Among crystals that contain tungsten, a crystal with the right elastic constant C12

Calculations with PET-MAD-S 1.6+D3(BJ) in UPET 0.3.1, one candidate at a time, are used to find which of 8 crystals that contain tungsten has an elastic constant C12 of 38.5 GPa, allowing 1.0 GPa.

Earlier calculations already provide the formation energy of each candidate, listed in the table below.

\begin{tabular}{lrr}
\hline
candidate & structure & formation energy (eV/atom) \\
\hline
WMoSe2S2 & P-6m2 & -0.871 \\
WAsBr & P6\_3mc & -0.176 \\
WSeS & P-3m1 & -0.812 \\
W2Mo2TeSe7 & P3m1 & -0.624 \\
WTeSe & P-6m2 & -0.330 \\
WSe2 & P6\_3/mmc & -0.627 \\
WMoTe4 & P-6m2 & -0.200 \\
WS2 & P6\_3/mmc & -1.011 \\
\hline
\end{tabular}

For crystals that contain tungsten, previous calculations show that those with a higher formation energy usually have a lower elastic constant C12, and the search makes use of this trend. The search starts with WTeSe, which gives 30.6 GPa. The value lies below the target. A lower formation energy is needed, and W2Mo2TeSe7, with -0.624 eV/atom, gives 30.4 GPa. W2Mo2TeSe7 breaks the rule of thumb by moving away from the target, so more than the formation energy must be at work. The search continues nonetheless. Since the value is below the target, the search moves to a crystal with a lower formation energy, namely WSeS (-0.812 eV/atom), which gives 51.9 GPa. A linear estimate places the target at a formation energy of around -0.695 eV/atom, so the next candidate is WSe2, whose formation energy is -0.627 eV/atom. It gives 39.2 GPa. The result sits close enough to the target to settle the matter, and the search ends with this crystal after four runs.